Among 14 crystals that contain selenium, one with a basal-plane lattice thermal conductivity at 300 K of 53.2 W/(m K) within 3.0 W/(m K) is the goal. We compute the basal-plane lattice thermal conductivity at 300 K candidate by candidate with PET-MAD-S 1.6+D3(BJ) in UPET 0.3.1.

For every candidate, the mean atomic mass is available beforehand and appears in the table below.

| candidate | mean atomic mass (u) |
|---|---|
| BeSe (P-3m1) | 43.99 |
| MgCdSe2 (P3m1) | 73.66 |
| Cd4HgTe3Se2 (R3m) | 119.10 |
| MgSe (P4_2/mnm) | 51.64 |
| Be2SeS (P-4m2) | 32.26 |
| HfSe2 (CdI2 type) | 112.14 |
| MgZnSeS (P3m1) | 50.18 |
| Zn2CdHgSe4 (R3m) | 94.96 |
| Cd3Te2Se (I-4m2) | 111.90 |
| MoSeS (P6_3mc) | 68.99 |
| MoSe2 (P6_3/mmc) | 84.63 |
| MgCd4Te3Se2 (R3m) | 101.47 |
| MoSeS (P-6m2) | 68.99 |
| BiSeCl (P6_3mc) | 107.80 |

For crystals that contain selenium, earlier results link a higher mean atomic mass to a lower basal-plane lattice thermal conductivity at 300 K in most cases, and the search relies on this link.

The first candidate is MgSe, and its basal-plane lattice thermal conductivity at 300 K is 7.7 W/(m K). The result falls short of the target. We turn to a crystal with a lower mean atomic mass, Be2SeS with 32.26 u, and obtain 97.4 W/(m K). The linear estimate from the two latest results points to a mean atomic mass near 41.81 u. The closest remaining candidate is BeSe, at 43.99 u, which yields 54.2 W/(m K). This crystal fits the target of 53.2 W/(m K), and the search concludes after three runs in total.